### A target band gap among crystals of space group Pm that contain nitrogen

Which of 11 crystals of space group Pm that contain nitrogen has a band gap of 4.0 eV, within 0.1 eV? To find out, we calculate the band gap with LDA in SIESTA for one candidate after another.

For all candidates the mean atomic mass is already known. It is listed here.

```json
[
  {"candidate": "Si3Ge2SnN8", "mean atomic mass (u)": 33},
  {"candidate": "Si5GeN8", "mean atomic mass (u)": 23},
  {"candidate": "Nb3AlGa2N8", "mean atomic mass (u)": 40},
  {"candidate": "BaSr3Br2N2", "mean atomic mass (u)": 74},
  {"candidate": "HfSi2N4", "mean atomic mass (u)": 42},
  {"candidate": "Nb3Al2GaN8", "mean atomic mass (u)": 37},
  {"candidate": "Al2Ga3In3N8", "mean atomic mass (u)": 45},
  {"candidate": "AlGa2BN4", "mean atomic mass (u)": 29},
  {"candidate": "Ba3SrBr2N2", "mean atomic mass (u)": 86},
  {"candidate": "Sc4AlInN6", "mean atomic mass (u)": 34},
  {"candidate": "Zr3Hf3C2N2", "mean atomic mass (u)": 86}
]
```

The choice is guided by what earlier results show for crystals of space group Pm that contain nitrogen: where the mean atomic mass is higher, the band gap is mostly smaller.

We start with Sc4AlInN6. Its band gap is 0.8 eV.

Since the value falls short of the target, AlGa2BN4 was taken next because of its lower mean atomic mass of 29 u. The result is 2.6 eV.

A linear estimate from the last two results points to a mean atomic mass of about 25 u. The closest candidate left is Si5GeN8, at 23 u. It gives 4.0 eV.

This crystal meets the target of 4.0 eV, and the search stops after three runs.